### Searching point defects in crystals that contain nitrogen for a chosen defect formation energy

Using PET-OMat-S in UPET 0.3.1, we calculate the defect formation energy of 12 point defects in crystals that contain nitrogen one at a time until one reaches 3.76 eV, within 0.30 eV. The table lists the outward shift of the neighbours of every candidate, taken from earlier calculations.

```
candidate,crystal structure,defect,mean outward shift of neighbours (Å)
GaInN2,P3m1,"N vacancy (next to 1 Ga and 3 In), cell of 35 atoms",-0.07
Ti4In2CN,P-3m1,"In vacancy, cell of 31 atoms",0.00
Zn2GeSnN4,Pc,"N vacancy (site 4 of 4), cell of 31 atoms",0.04
Ta5NbN6,Pmm2,"Nb-on-Ta antisite (site 1 of 3), cell of 24 atoms",0.01
Mg2SiSnN4,I-4,"Sn-on-Si antisite, cell of 32 atoms",0.27
Si2N2O,Cmc2_1,"Si vacancy, cell of 29 atoms",0.13
Zr2HfN3,P2/m,"Zr vacancy (site 2 of 3), cell of 23 atoms",0.08
ZrHfN2,P-3m1,"N vacancy (next to 3 Hf and 3 Zr), cell of 31 atoms",0.03
TaMoN2,P-3m1,"Ta vacancy, cell of 35 atoms",0.01
Al3Ga2InN6,P3m1,"Al vacancy (site 3 of 3), cell of 35 atoms",0.31
Ti3Al2MoN2,P3m1,"N vacancy (next to 3 Mo and 3 Ti), cell of 31 atoms",-0.01
AlGaIn4N6,Cm,"In vacancy (site 1 of 4), cell of 35 atoms",0.20
```

Earlier results on point defects in crystals that contain nitrogen point to a trend: where the outward shift of the neighbours is larger, the defect formation energy is mostly higher. This trend guides the choice.

We start with the Al vacancy in Al3Ga2InN6, whose defect formation energy comes out at 8.67 eV.

That is too high, so we turn to a crystal with a smaller outward shift of the neighbours: the In vacancy in AlGaIn4N6, with 0.20 Å. It gives 5.72 eV.

A linear estimate from the last two results points to an outward shift of the neighbours of about 0.13 Å. We take the Si vacancy in Si2N2O, at 0.13 Å the closest remaining candidate, and obtain 12.73 eV.

The value for the Si vacancy in Si2N2O departs from the target, against expectation. We keep in mind that the outward shift of the neighbours is only a guide, and go on. We need a lower value, so we choose the N vacancy in GaInN2, with a smaller outward shift of the neighbours of −0.07 Å. Its result is 0.98 eV.

The last two results, on a straight line, place the target at an outward shift of the neighbours near −0.02 Å. The N vacancy in Ti3Al2MoN2 lies closest with −0.01 Å and gives 2.58 eV.

A straight line through the last two results puts the target at an outward shift of the neighbours of about 0.03 Å. Of the candidates left, the N vacancy in ZrHfN2 comes nearest (0.03 Å), and it gives 3.46 eV.

That value matches the target, 3.76 eV, and the search ends after six runs.